Objective: the biaxial strain in the (001) plane at which KSrHfBiO6 (F-43m) has a minimum direct gap of 1.80 eV, to within 0.02 eV. Method: r2SCAN as implemented in VASP 6.6.1. Input structures were relaxed with PBEsol in a separate step. Calculations are available only at the following settings: 0, +0.75, +1.5 and +2.25 %.

Starting at +0.75 %, the calculation returns 1.95 eV.
Too high. To determine the trend, a second run is made at +1.5 %, yielding 1.81 eV.
With this result inside the tolerance, the search concludes after two runs.